We wanted to find the strain along [110] under uniaxial stress at which Ba2ScNbO6 (P4/mmm) had a volume per atom of 14.01 Å³, give or take 0.01 Å³. For that we ran PBEsol in VASP. Only the settings 0, +1, +2 and +3 % are admissible for the calculations.

Our first try was at 0 %, which came out at 13.79 Å³. At this point the value was too low. We knew that stretching a crystal usually gives it more volume, so we moved to +1 %, which gave 13.86 Å³. Joining the last two results with a straight line pointed to about +3.1 % for the target. The run at +3 %, the nearest available setting, gave 14.00 Å³. This result was close enough to the target of 14.01 Å³, and the search ended after three runs.